Reaching a target lattice parameter a for PbTiO3 (P4mm) by adjusting the share of Ti replaced by V

Our task concerns PbTiO3 (P4mm). We look for the share of Ti replaced by V at which its lattice parameter a is 3.8019 Å, within 0.0006 Å. The calculations use HSE06 and run in the unnamed plane-wave code. Keep in mind that only a few settings are available. They are 0, 8.33, 12.5 and 25 %.

The first run is at 25 %. It gives 3.7961 Å. A result that is too low at the outermost setting leaves only one direction open. The subsequent run therefore used 8.33 %, for which the value was 3.8035 Å. The last two runs define a straight line. That line hits the target near 11.9 %. We run at 12.5 %, the nearest setting, and obtain 3.8015 Å. That is what we wanted. The target of 3.8019 Å is reached within the tolerance, and the search ends after three runs.

Every run we made so far appears in the table below. The runs are listed from first to last.

\begin{tabular}{lr}
\hline
share replaced (\%) & a (Å) \\
\hline
25 & 3.7961 \\
8.33 & 3.8035 \\
12.5 & 3.8015 \\
\hline
\end{tabular}